The biaxial strain in the (001) plane is sought at which Mg2Zn3O5 (Cm) has a volume per atom of 11.733 Å³, to within 0.020 Å³. The volume per atom is calculated with r2SCAN using VASP. Calculations are available only at the following settings: -2.4, -1.2, 0, +1.2 and +2.4 %.

The first run, at 0 %, gives 11.829 Å³. It is known that stretching a crystal usually gives it more volume. As the value was too high, the search moved to -1.2 %, and the result was 11.731 Å³. The deviation from the target is within the tolerance. The search therefore ends. Between the runs, the interpolated setting for exactly 11.733 Å³ is about -1.18 %.